Which of the 8 films with (010) faces that contain oxygen has an ionisation energy of 5.8 eV, to within 0.1 eV? The ionisation energy is calculated for one candidate at a time with PBEsol in Quantum ESPRESSO 7.5.

The candidates and their mean nearest-neighbour distance, as found in earlier calculations, are as follows.

| candidate | crystal structure | film | mean nearest-neighbour distance (Å) |
|---|---|---|---|
| Ge2N2O(010) | Cmc2_1 | 8.7 Å | 1.7721 |
| Hf3SiO8(010) | Cmmm | 9.9 Å | 1.8724 |
| TiGeO4(010) | Cmmm | 12.9 Å | 1.8639 |
| AuBiO3(010) | Ama2 | 13.2 Å | 2.0337 |
| CsO(010) | Immm | 6.4 Å | 2.1486 |
| Na3In2CoO6(010) | C2/m | 14.1 Å | 2.0782 |
| Li5AlO4(010) | Pmmn | 6.4 Å | 1.8139 |
| TlSn2SbO6(010) | Amm2 | 8.6 Å | 2.0509 |

The search draws on a trend seen in earlier results for films with (010) faces that contain oxygen, where a larger mean nearest-neighbour distance mostly comes with a lower ionisation energy. The calculation for TiGeO4(010), the first candidate, yields an ionisation energy of 7.8 eV. Too high. The next choice is AuBiO3(010), whose mean nearest-neighbour distance of 2.0337 Å is larger, and it yields 5.4 eV. The result lies below the target. We therefore move to a smaller mean nearest-neighbour distance and try Hf3SiO8(010) (1.8724 Å), which gives 7.1 eV. The search ends here without a match. On the basis of the results so far and the rule guiding the search, the wanted crystal should have a mean nearest-neighbour distance between 1.8724 Å and 2.0337 Å, but none of the candidates not yet calculated falls in that range. The closest result was that of AuBiO3(010), at 5.4 eV.